### Selecting from crystals of space group P1 a crystal of given band gap

To identify, among 13 crystals of space group P1, a crystal with a band gap of 2.976 eV to within 0.100 eV, PBEsol calculations in Quantum ESPRESSO 7.5 are carried out for one candidate after another. Previous calculations provide the formation energy for all of the candidates. These values are given below.

| candidate | formation energy (eV/atom) |
|---|---|
| Al3GaPN3 | −0.9003 |
| YAlGaN3 | −1.2164 |
| Ga12BiSb2As3P6 | −0.2376 |
| ScAl4GaIn2O12 | −2.6061 |
| Al3GaIn8P12 | −0.3024 |
| Al2Ga4As3P3 | −0.3938 |
| Hg4Te2SeS | −0.1355 |
| Zn2Cd3TeSeS3 | −0.5882 |
| SiGeSnO6 | −1.9663 |
| Y2Sc6AlGaN10 | −1.6891 |
| GeSnBi2Te5 | −0.1577 |
| Al2GaAs2P | −0.4245 |
| ZrHfW2N4O4 | −1.8454 |

The choice is guided by earlier results for crystals of space group P1, in which the band gap is mostly smaller where the formation energy is higher. We begin with ZrHfW2N4O4, which gives 0.879 eV. This is too low, so a crystal with a lower formation energy is taken next: ScAl4GaIn2O12, whose formation energy is −2.6061 eV/atom. It gives 3.138 eV. To lower the result, a candidate with a higher formation energy is needed, and SiGeSnO6 (−1.9663 eV/atom) is calculated next, giving 2.970 eV. As the value lies within the tolerance of the target, this crystal is the one sought, found after three runs.